Here we search for the biaxial strain in the (0001) plane that gives Al3InO6 (R3) a mean nearest-neighbour distance of 1.877 Å, with a tolerance of 0.002 Å, by running PBEsol calculations in ABINIT. Runs are available at -2, -1, 0, +1 and +2 % and at no other settings.

The first run, at -1 %, gives 1.887 Å. It helps to recall that stretching a crystal usually moves its atoms apart. With the value too high, this points us toward -2 %, which gives 1.877 Å. This lies within the tolerance, so we are done.